# Density of Co2Ni2CuPd (P3m1) tuned by strain along [0001] under uniaxial stress

Aim of this series: the strain along [0001] under uniaxial stress giving Co2Ni2CuPd (P3m1) a density of 9.454 g/cm³ within 0.009 g/cm³, found from runs with EAM in LAMMPS. The runs were limited to -2, -1, 0, +1 and +2 %. No other settings were possible.

The series began at 0 %, with a result of 9.377 g/cm³. Since the value was too low and stretching a crystal usually lowers its density, the setting was moved to -2 %. That run gave 9.460 g/cm³.

The search ended here, since the result was inside the tolerance. Total: two runs. Interpolated between runs: exactly 9.454 g/cm³ at about -1.86 %.